Which pressure gives Zr3ZnCu2 (Fd-3m) a mean nearest-neighbour distance of 2.62 Å within 0.01 Å? Runs with PBEsol in Quantum ESPRESSO 7.5 answer this. Of all settings, only 0, 3, 6 and 9 GPa can be used for runs.

Starting at 0 GPa, the result is 2.68 Å. Current value: too high. Because pressure usually brings the atoms closer together, the search moves to 3 GPa and obtains 2.66 Å. By a straight line through the last two runs, the target lies at about 9.0 GPa. Run at 9 GPa, the nearest available: 2.62 Å. The search is complete after three runs, as this result lies within tolerance.

Each run above, listed in sequence:

```
pressure (GPa)  mean nearest-neighbour distance (Å)
0                                              2.68
3                                              2.66
9                                              2.62
```